**Band gap of SiSn3O8 (Pmmm) as a function of biaxial strain in the (010) plane**

The question is which biaxial strain in the (010) plane brings the band gap of SiSn3O8 (Pmmm) to 2.034 eV, with a tolerance of 0.040 eV. It is answered with HSEsol calculations in the unnamed code. All structures had previously been relaxed with PBE. No runs can be made at settings other than -2, -1, 0, +1 and +2 %.

Starting at 0 %, the result is 2.485 eV.

A second run at +2 % is needed to establish the direction, since the first value is too high. It gives 2.061 eV.

This run is within the tolerance. No further settings are tried.